Which of 14 crystals of space group Cmm2 has a minimum optical phonon frequency of 118 cm⁻¹, within 3 cm⁻¹? The minimum optical phonon frequency is calculated with PET-OMat-S in UPET 0.3.1, one candidate at a time.

Known from earlier calculations, the bulk modulus of each candidate is given in the following table.

```
candidate     bulk modulus (GPa)
TaNbAlMo3                  196.3
Nb2RuWO8                   210.4
ZrFe3Mo3Sn6                119.7
ZrFe3Mo3Ge6                158.0
MgCd3Se2S2                  49.0
Mg3Zn3Cd2Se8                48.5
Hf2SiGeO8                  211.9
Mg3HgSe2S2                  48.1
TaAgW2                     190.8
Ni3Rh5                     218.6
Mg3CdI2N2                   49.0
W2SiGeO8                   223.9
ZrFe3Mo3Si6                172.3
Si5Sn2C                     81.1
```

Among crystals of space group Cmm2, earlier results show that a higher bulk modulus mostly goes with a higher minimum optical phonon frequency. We use this to choose the next candidate.

First, ZrFe3Mo3Ge6 is calculated, giving 85 cm⁻¹. Too low. A higher bulk modulus is needed, so W2SiGeO8 (223.9 GPa) is next, giving 150 cm⁻¹. Taking a straight line through the last two points, the target falls at a bulk modulus of about 191.5 GPa. Nearest among the rest is TaAgW2 at 190.8 GPa, giving 26 cm⁻¹. Drawing a straight line through the last two results gives a bulk modulus of about 215.4 GPa. The closest remaining candidate is Ni3Rh5, at 218.6 GPa, which gives 116 cm⁻¹. That is close enough to 118 cm⁻¹: Ni3Rh5 gives 116 cm⁻¹, and four runs were needed.